For GaTlAsP (Pmm2), we look for the biaxial strain in the (001) plane that brings the strain normal to the plane to -1.34 %, allowing a deviation of 0.20 %, and we do so by running MACE-MPA-0 calculations in MACE. Here the choice is limited: a run can be performed at -1.5, -0.75, +0.75 and +1.5 %, and at no other setting.

At +0.75 %, the first calculation gives a value of -0.92 %.

We know that a crystal that is stretched in a plane usually gets thinner across it. With the current value too high, this points us toward +1.5 %, and the run there gives -1.87 %.

The neighbouring settings +0.75 % and +1.5 % give results on either side of the target of -1.34 %, yet neither falls within the tolerance. The closer of the two is +0.75 %, with -0.92 %, and a straight line between the two results would reach the target at about +1.08 %.